The task is to find a crystal with a band gap of 2.05 eV, within 0.10 eV. There are 11 crystals that contain cadmium to choose from. We calculate them one by one with revPBE in ABINIT. The structures used here come from an earlier relaxation with PBEsol. Each candidate's mean atomic mass is known in advance. It is listed below.

| candidate | mean atomic mass (u) |
|---|---|
| V12CdHgGe2 (Fm-3) | 66.8 |
| Al2CdS4 (spinel) | 42.1 |
| Cd3HgSe3S (R3m) | 100.8 |
| Be4CdS5 (I-4m2) | 30.9 |
| Cd3HgTe3S (R3m) | 119.1 |
| Ga2CdO4 (spinel) | 45.1 |
| Mg3CdO4 (Pm-3m) | 31.2 |
| Zn4CdS5 (I-4m2) | 53.4 |
| Cd3HgTeSe2S (Cm) | 106.9 |
| Cd3HgTe2SeS (Cm) | 113.0 |
| MgAl4CdS8 (F-43m) | 35.8 |

For crystals that contain cadmium, earlier results link mean atomic mass and band gap. Where the mean atomic mass is higher, the band gap is mostly smaller. This helps us pick candidates.

Our first choice is Cd3HgTe3S. The calculated band gap is 0.41 eV. The result is too low. A crystal with a lower mean atomic mass should help. We choose Zn4CdS5, at 53.4 u, and get 2.02 eV. This is the crystal we want. It took two runs to find it.